# Tuning the volume per atom of GaAl3N4 (P-43m) through the pressure

To find out at which pressure the volume per atom of GaAl3N4 (P-43m) equals 10.0 Å³ to within 0.1 Å³, a series of PET-OMat-S calculations was run in UPET. Only the settings 0, 5, 10 and 20 GPa were available for the runs.

At 0 GPa, the first calculation gives 10.9 Å³. It is known that pressure lowers the volume per atom. As the current value was too high, this pointed towards 5 GPa, and that run returned 10.6 Å³. Since the last change moved the value the right way but not far enough, I went further to 10 GPa, where the result is 10.4 Å³. The last two runs give a straight line that meets the target at roughly 20.0 GPa, and the run at the closest available setting, 20 GPa, gives 10.0 Å³. This is close enough to the target of 10.0 Å³, so the search ended after four runs.